Using SIESTA with PBE, we search for the biaxial strain in the (10-10) plane at which CuH (wurtzite) reaches a density of 6.776 g/cm³, within 0.010 g/cm³. Calculations are available only at the following settings: -2, -1, 0, +1 and +2 %.

The first run, at 0 %, gives 6.708 g/cm³. The value so far is too low. Since stretching a crystal usually lowers its density, the next setting should lie on the side this indicates, so we try -2 %. It gives 6.837 g/cm³. A linear estimate from the last two runs puts the target at about -1.1 %. The nearest setting we can use is -1 %, and it gives 6.773 g/cm³. The search therefore ends after three runs, since the result is within the tolerance.